### A crystal with the wanted minimum direct gap among crystals of space group Cm

We go through 11 crystals of space group Cm one at a time, computing the minimum direct gap with PBEsol+D3(BJ) in GPAW, until one lands within 0.050 eV of 1.489 eV. We take structures that were relaxed beforehand with PBE+D3(BJ), not with the method of these calculations. The mean atomic mass is already known for every candidate:

| candidate | mean atomic mass (u) |
|---|---|
| AlAuBr2Cl2 | 75.8 |
| BiSb3Te3S3 | 105.3 |
| BiSb3Te3Se3 | 119.4 |
| BiSbSe3 | 113.5 |
| Cd2SbPS6 | 57.0 |
| LiAlBr2Cl2 | 44.1 |
| In3SbSe4S2 | 84.6 |
| In2SeS | 85.2 |
| Sn3SeS5 | 66.2 |
| GaIn3Se4 | 91.3 |
| In3Se2S | 89.1 |

Earlier results for crystals of space group Cm show that those with a higher mean atomic mass mostly have a smaller minimum direct gap. This guides the choice of candidates.

We begin the search at BiSb3Te3Se3, which yields 0.158 eV.

Since the value is too low, we try In3SbSe4S2, which has a lower mean atomic mass (84.6 u). Result: 0.595 eV.

We need a higher value and turn to Cd2SbPS6, with a lower mean atomic mass of 57.0 u. It returns 1.387 eV.

Too low. We pick LiAlBr2Cl2 with a lower mean atomic mass of 44.1 u and obtain 3.202 eV.

The search ends with no match after four runs. Judging by the results and the guiding rule, the wanted mean atomic mass lies between 44.1 u and 57.0 u, but the untried candidates offer nothing there. The best result remains 1.387 eV for Cd2SbPS6.